At which biaxial strain in the (010) plane does the volume per atom of Al4GaInN6 (Cm) come to 11.33 Å³, within 0.02 Å³? This is determined by calculations with PBE in VASP. Calculations are restricted to the settings -3, -2, -1 and 0 %.

The first run, at 0 %, gives 11.64 Å³. Status: the value is too high. It is known that stretching a crystal usually gives it more volume. Setting -2 % lies on the side this indicates, and its result is 11.34 Å³. That meets the target of 11.33 Å³ within the set tolerance, so no further runs are needed.